At which biaxial strain in the (010) plane does the volume per atom of Ba2Ti2N3F3 (Cm) come to 15.77 Å³, within 0.03 Å³? This is determined from PBE calculations carried out in VASP 6.6.1. Runs can be performed at 0, +0.8, +1.6 and +2.4 % and at no other settings.

At 0 %, the first calculation yields 15.18 Å³.

The current value is too low. It is known that stretching a crystal usually gives it more volume. The search therefore moves to +1.6 %, which yields 15.57 Å³.

Linear estimation from the last two results places the target near +2.42 %. The closest setting available is +2.4 %, where the value is 15.78 Å³.

Since this is within the tolerance, the search terminates here, having required three runs.